# Screening crystals of space group P4/mmm by volume per atom

Task: among 9 crystals of space group P4/mmm, find one with a volume per atom of 27.05 Å³, within 0.70 Å³. I compute one candidate at a time, using HSE06 in the unnamed plane-wave code. The mean atomic mass is known in advance for all candidates:

```
candidate	mean atomic mass (u)
Ba2SeO	92.41
Sn2TeS	99.27
Sn2TeSe	111.00
ZrTiN2	41.78
GaB	40.27
Ga2AsP	61.34
CuAu	130.26
Sr2SeO	67.55
NaScTe2	80.79
```

Earlier results for crystals of space group P4/mmm show that those with a higher mean atomic mass mostly have a larger volume per atom. I use this to choose candidates.

I start with Ba2SeO. Its volume per atom comes out at 30.19 Å³.

The result is above the target, so the next pick has a lower mean atomic mass. That is Sr2SeO, with 67.55 u, and it gives 24.97 Å³.

Linear estimate: the target lies near a mean atomic mass of 77.46 u. The closest remaining candidate is NaScTe2 (80.79 u), which gives 27.39 Å³.

This is the crystal I was looking for.